Sought is the strain along [11-20] under uniaxial stress at which C (R-3m) has a mean nearest-neighbour distance of 1.4288 Å, within 0.0001 Å. Calculations with LDA in SIESTA are used. Only -1, -0.5, 0, +0.5 and +1 % are supported as settings for new runs.

Starting at +1 %, the result is 1.4291 Å. It is known that stretching a crystal usually moves its atoms apart. With the current value too high, 0 % was therefore chosen next, and 1.4284 Å was obtained.

From a straight line through the last two results, the target is expected at about +0.57 %. The run at +0.5 %, the nearest possible, gives 1.4288 Å. The target of 1.4288 Å is thus met within the tolerance, and the search is concluded after three runs.